Screening crystals of space group Cmcm that contain boron for a chosen density of states near the Fermi level

This section searches 9 crystals of space group Cmcm that contain boron for a density of states near the Fermi level of 0.44 states/eV per atom, within 0.02 states/eV per atom. Each candidate is calculated in turn with PBEsol in Quantum ESPRESSO. Previous calculations provide the mean nearest-neighbour distance of all candidates. The table below lists them.

```
candidate  mean nearest-neighbour distance (Å)
FeB                                     1.9624
MnB                                     1.9713
WB                                      2.0875
NiB                                     1.9344
MoB                                     2.0727
CrB                                     1.9533
AlMoB                                   2.1473
VB                                      1.9981
NbB                                     2.1357
```

Within crystals of space group Cmcm that contain boron, the density of states near the Fermi level is mostly lower where the mean nearest-neighbour distance is larger. This rule from earlier results directs the search.

1. Candidate 1 is NbB, with a density of states near the Fermi level of 0.24 states/eV per atom.
2. The result is too low. So the search turns to a smaller mean nearest-neighbour distance. The choice is MoB, at 2.0727 Å. Its result is 0.45 states/eV per atom.

This value is close enough to the target. No further crystal is checked.